The task is to find the biaxial strain in the (010) plane that brings the volume per atom of HfTi3O8 (C222) to 12.298 Å³, within 0.020 Å³. Each run is a MACE-MPA-0+D3(BJ) calculation in MACE 0.3.16. Only the settings 0, +1.5, +3 and +4.5 % are open to us.

The first run, at +4.5 %, gives 12.619 Å³.

At this point the value is too high. A known fact helps here: stretching a crystal usually gives it more volume. It points the search toward +3 %. The value for +3 % is 12.449 Å³.

Fitting a straight line to the last two runs gives about +1.7 %. So the next run is at +1.5 %. It gives 12.301 Å³.

This falls within the tolerance. No further runs are needed.